# The defect formation energy of point defects in crystals that contain bromine: locating a chosen value

To find which of 13 point defects in crystals that contain bromine reaches a defect formation energy of 1.651 eV within 0.200 eV, calculations with r2SCAN in the unnamed code are made candidate by candidate.

For each candidate, earlier calculations give the maximum shift of a host atom shown in the table.

\begin{tabular}{lrrr}
\hline
candidate & crystal structure & defect & max. shift of a host atom (Å) \\
\hline
Li6BrClO2 & P4/mmm & Br vacancy, cell of 39 atoms & 0.1 \\
K2AuBr4 & P4/mmm & Br vacancy, cell of 27 atoms & 0.4 \\
MoPBr & – & P vacancy, sheet, cell of 35 atoms & 0.3 \\
RbSn2AsBr2 & P-6m2 & Rb interstitial, cell of 25 atoms & 2.4 \\
Na2BrF & R-3m & Na vacancy, cell of 51 atoms & 0.3 \\
Ca2CuBr2O2 & – & Ca vacancy, sheet, cell of 27 atoms & 0.2 \\
Cs2SnI5Br & I4mm & I-on-Sn antisite, cell of 36 atoms & 0.2 \\
LiBr & rock salt & Br vacancy, cell of 53 atoms & 0.1 \\
Rb2SnBr3Cl3 & Fmm2 & Cl interstitial, cell of 37 atoms & 0.5 \\
Ag4Br3Cl & Pm-3m & Cl interstitial, cell of 33 atoms & 1.0 \\
Li5BrCl4 & I4/mmm & Br-on-Cl antisite (site 2 of 2), cell of 50 atoms & 0.1 \\
Rb2IBrO6 & R3m & O interstitial, cell of 31 atoms & 0.7 \\
K2BrClO6 & R3m & Cl vacancy, cell of 69 atoms & 1.2 \\
\hline
\end{tabular}

Earlier results for point defects in crystals that contain bromine show that those with a larger maximum shift of a host atom mostly have a lower defect formation energy, which guides the choice among these candidates.

The search starts with the Br vacancy in LiBr, which gives 4.580 eV. Since the result is too high, the next candidate has a larger maximum shift of a host atom. This is the Cl interstitial in Ag4Br3Cl, at 1.0 Å, and it gives 0.671 eV. A straight line through the last two results puts the target at a maximum shift of a host atom of about 0.8 Å. Of those left, the O interstitial in Rb2IBrO6 comes nearest (0.7 Å), and it gives 1.735 eV. Since this is within the tolerance of the target value, this crystal is the one that was looked for, found after three runs.